Target: a band gap of 0.985 eV, within 0.200 eV, among 12 crystals of space group R-3m. Candidates were calculated one by one with PBEsol in Elk.

Known values of the mean atomic mass for the candidates are as follows.

| candidate | mean atomic mass (u) |
|---|---|
| YTlSe2 | 112.81 |
| NaLaTe2 | 104.27 |
| KLaTe2 | 108.30 |
| ZrTiO4 | 33.85 |
| Na4LiF5 | 19.39 |
| NaCu3O2 | 40.94 |
| AgHF2 | 36.72 |
| TaVC2 | 63.98 |
| MgZnO2 | 30.42 |
| Au4Pt | 196.59 |
| NaSbTe2 | 99.99 |
| NaScO2 | 24.99 |

For crystals of space group R-3m, earlier results show that a higher mean atomic mass mostly goes with a smaller band gap. The choice of candidate follows this.

The first candidate is Au4Pt, with a band gap of 0.000 eV.

The value is too low, so the next candidate, YTlSe2, has a lower mean atomic mass (112.81 u). It yields 0.946 eV.

YTlSe2 gives 0.946 eV, close enough to 0.985 eV.